Number of layers as a control on the minimum direct gap of BN (R3m)

Using HSE06 in VASP, we searched for the number of layers giving a minimum direct gap of 6.097 eV for BN (R3m), to within 0.020 eV. The geometries used here came from an earlier relaxation with rev-vdW-DF2. Runs were possible only at 1, 2, 3 and 4 layers.

The first run, at 4 layers, gave 5.643 eV. With the first run at one end of the range and its value too low, the remaining settings all lay on one side. We ran 3 layers next and obtained 5.788 eV.

Moving further in the same direction, we ran at 1 layer and obtained 6.090 eV. This met the target of 6.097 eV within the tolerance after three runs in total.

The runs are listed below in the order in which they were done.

```
layers  minimum direct gap (eV)
4                         5.643
3                         5.788
1                         6.090
```